Goal: find the share of Zn replaced by Mg at which Zn5CdSe6 (P3m1) has an elastic constant C33 of 130.20 GPa (±3.00 GPa). All runs used LDA in the unnamed plane-wave code. Runs are only available at 0, 20, 60, 80 and 100 %.

At 60 % the result is 97.38 GPa.

Too low. With one point the direction is unclear, so a second run at 20 % gives 121.24 GPa.

A linear estimate from the last two runs points to about 5 %, so I ran the nearest setting, 0 %: 131.13 GPa.

Close enough to 130.20 GPa, so that ends the search after three runs.